### Density across crystals that contain hafnium and the search for a target value

The task is to pick out, from 11 crystals that contain hafnium, a crystal whose density is 6.733 g/cm³ within 0.200 g/cm³. Each candidate is calculated in turn with PBEsol, using VASP. Here are the candidates with their mean atomic masses, which are known in advance:

```
candidate	mean atomic mass (u)
HfTiN2O (I4mm)	54.07
ZrHfTa2NbC5 (Imm2)	78.46
HfSnN2F2 (P-4m2)	60.53
SrHfPt2Bi2 (R3m)	179.04
Lu2HfSiO7 (Cm)	60.77
ZrHf3Ti2N6 (C2/m)	67.21
ZrHf3Si4S4 (I4mm)	72.27
Zr2HfSiO8 (Amm2)	43.08
HfNb3CN3 (Amm2)	63.91
ZrHf2N2 (R3m)	95.24
Sr2HfMnO6 (P4/mmm)	50.47
```

Among crystals that contain hafnium, a higher mean atomic mass has mostly gone with a higher density in earlier results. That helped decide which candidate to try.

The first candidate was HfSnN2F2, with a density of 8.537 g/cm³.

Since the result is above the target, I moved to a lower mean atomic mass and took Sr2HfMnO6 (50.47 u), which gave 6.758 g/cm³.

That matches the target of 6.733 g/cm³ within the tolerance, so this is the crystal I was looking for. It took two runs to find it.